The strain along [010] under uniaxial stress needed for a set volume per atom of TiO2 (C2/m)

At which strain along [010] under uniaxial stress does the volume per atom of TiO2 (C2/m) reach 12.271 Å³, within 0.008 Å³? Answered by SevenNet-0 calculations in SevenNet 0.13.0. Runs are possible only at 0, +1.2, +2.4 and +3.6 %.

Run 1, at 0 %, gives 12.221 Å³. Stretching a crystal usually gives it more volume. With the value too low, this points to +1.2 %, which gives 12.271 Å³. The target of 12.271 Å³ is met within tolerance, so the search stops here.